# The Young's modulus of crystals that contain tin and the search for a wanted value

The aim of this search is to find which of 10 crystals that contain tin has a Young's modulus of 22 GPa, within 3 GPa. The Young's modulus is calculated with SevenNet-l3i5 in SevenNet for one candidate at a time. The mean nearest-neighbour distance of each candidate, known from earlier calculations, is listed in the table below.

\begin{tabular}{lr}
\hline
candidate & mean nearest-neighbour distance (Å) \\
\hline
Cu9AuSn2 (P3m1) & 2.5980 \\
ZrSnPb2O6 (P4/mmm) & 2.2447 \\
ZnSn3O4 (Pm-3m) & 2.4774 \\
Sn2SeS (P4/mmm) & 2.9751 \\
Ge3SnTe2Se2 (Pm) & 2.7527 \\
SnSiO4 (P2) & 1.7224 \\
Si4GeSn (Imm2) & 2.4398 \\
SnS (rock salt) & 2.9224 \\
CaSnPb2 (P4/mmm) & 3.4697 \\
Li2Sn2C3 (R3m) & 2.1367 \\
\hline
\end{tabular}

Among crystals that contain tin, earlier results show that those with a larger mean nearest-neighbour distance mostly have a lower Young's modulus. This trend guided the choice of candidates. For Sn2SeS, the first candidate, the Young's modulus is 58 GPa. Since the result lies above the target, the next candidate should have a larger mean nearest-neighbour distance. This is CaSnPb2, with 3.4697 Å, and its calculation gives 21 GPa. This crystal is therefore the one that was sought, found after two runs.